We sought which of 16 crystals that contain strontium has a volume per atom of 27.26 Å³, within 1.00 Å³, calculating the volume per atom one candidate at a time with PBEsol in VASP.

The table below gives the known mean atomic mass for all candidates.

```
candidate            structure  mean atomic mass (u)
Sr3Mg               Cu3Au type                    72
SrNbO3        cubic perovskite                    46
SrLi2SnS4                I-42m                    44
Sr2C              antifluorite                    62
SrMg3                    P-6m2                    40
SrMn2P2                  P-3m1                    52
Sr2PbSe3                 P-3m1                   103
SrO                     P2_1/m                    52
SrB6                     Pm-3m                    22
SrCl                 rock salt                    62
BaSr3Ti4O12              Im-3m                    39
Sr2NbInO6                Fm-3m                    48
BaSr                      Cmmm                   112
Sr2ZnAs2                 P-6m2                    78
SrY2Bi2                   C2/m                   137
Ba3Sr5Ti8O24                P2                    40
```

The choice among the candidates is guided by earlier results for crystals that contain strontium, in which a higher mean atomic mass mostly came with a larger volume per atom.

For the first candidate, BaSr, the calculation gives 55.37 Å³. With the result above the target, we turned to SrLi2SnS4, whose mean atomic mass of 44 u is lower, and found 21.66 Å³. The value lies below the target, and the next candidate, Sr2C, has a higher mean atomic mass of 62 u. It yields 24.31 Å³. On a linear estimate, the target should be met at a mean atomic mass near 82 u. Sr2ZnAs2, with a mean atomic mass of 78 u, is the nearest of the remaining crystals and gives 26.92 Å³. With this result, the search has found the crystal it was looking for, after four runs.